Calculations with PBEsol, performed in FLEUR MaX-R8.1 for one candidate at a time, are used to find which of 11 crystals that contain copper has a minimum direct gap of 0.403 eV to within 0.050 eV. All structures were first relaxed using PBE, and the present calculations were performed on these relaxed structures.

For all candidates, the mean atomic mass is available in advance, as shown below.

```
candidate,mean atomic mass (u)
CuAgCl2 (P3m1),60.6
AlCuS2 (I-42d),38.7
ScCuS2 (P3m1),43.2
Na3CuI4 (R-3m),80.0
ScInCu2O4 (P2/m),43.9
TiCdCu2Te4 (I-42m),99.7
CuAuCl2 (P4/mmm),82.9
CuBiSeO (P4/nmm),91.9
AlInCu2O4 (P-3m1),41.6
LaCuTeO (P4/nmm),86.5
Cu2PbO2 (C2/c),73.3
```

Since earlier results for crystals that contain copper show a smaller minimum direct gap mostly where the mean atomic mass is higher, the candidates are chosen with this in view. The first calculation, for ScInCu2O4, gives 1.247 eV. This is too high, so a crystal with a higher mean atomic mass is taken next. The choice is Na3CuI4, with a mean atomic mass of 80.0 u, and it gives 1.652 eV. With Na3CuI4, the result moves in the opposite direction to that suggested by the rule of thumb. The mean atomic mass is clearly not all that counts, and the search continues with the remaining candidates. As the result exceeds the target, the next candidate should have a higher mean atomic mass. TiCdCu2Te4, at 99.7 u, is chosen and yields 0.392 eV. This result matches the target within the tolerance, so the crystal is the one being looked for. The search required three runs.